Searching films that contain oxygen for a chosen electron affinity

The search is for one of 13 films that contain oxygen with an electron affinity of 6.293 eV, give or take 0.090 eV. Each candidate is calculated in turn with PBE+D4 in VASP 6.6.1. These calculations start from structures that had already been relaxed with another method, PBEsol.

Previous calculations provide a starting point: the band gap of each candidate, shown here.

| candidate | crystal structure | film | band gap (eV) |
|---|---|---|---|
| Al2O3(100) | C2/m | 11.5 Å | 4.4 |
| K3Ca3C3S2O7F3(11-20) | – | 8 Å, S at the surface | 3.4 |
| K3Ca3Se2C3O7F3(11-20) | – | 8 Å, Se at the surface | 2.8 |
| KCaCO3F(11-20) | – | 8 Å, O at the surface | 3.9 |
| Si2N2O(110) | Cmc2_1 | 14.1 Å | 3.7 |
| Bi2SeO2(101) | I4/mmm | 11.1 Å | 1.4 |
| MgZnO2(110) | P4/mmm | 6.4 Å | 1.2 |
| Bi2O3(010) | P2_1/c | 12.1 Å | 2.2 |
| GaInO3(0001) | R-3 | 14.1 Å | 1.8 |
| Na2LiN3O6(010) | Imm2 | 5.1 Å | 2.4 |
| Au2O3(010) | Fdd2 | 9.6 Å | 0.2 |
| CO2(001) | P4_12_12 | 4.2 Å | 5.4 |
| Bi2TeO2(101) | I4/mmm | 3.8 Å | 1.0 |

Among films that contain oxygen, a larger band gap has mostly gone together with a smaller electron affinity in earlier results. That helps decide which candidate to try. Our first calculation, for Si2N2O(110), gives 2.962 eV. The value lies below the target. A crystal with a smaller band gap should help, so Au2O3(010) (0.2 eV) is next, giving 6.258 eV. This crystal fits the target of 6.293 eV, and the search ends here.